The thickness of a film with (111) faces at which K2PdCl6 (Fm-3m) reaches the electron affinity I was after

At which thickness of a film with (111) faces does the electron affinity of K2PdCl6 (Fm-3m) come to 5.18 eV, within 0.01 eV? I tried to answer this with HSE06@PBE calculations in GPAW. The structures themselves come from an earlier relaxation with PBE. The settings available to me were limited to 5.7, 11.5, 17.2 and 23 Å.

My first run, at 11.5 Å, gives 5.34 eV.
Too high, but a single run does not show which way the value moves. A second run at 17.2 Å gives 5.40 eV.
Since that went the wrong way, I switched to 5.7 Å on the other side, which gives 5.17 eV.
This is within the tolerance, so the search is over.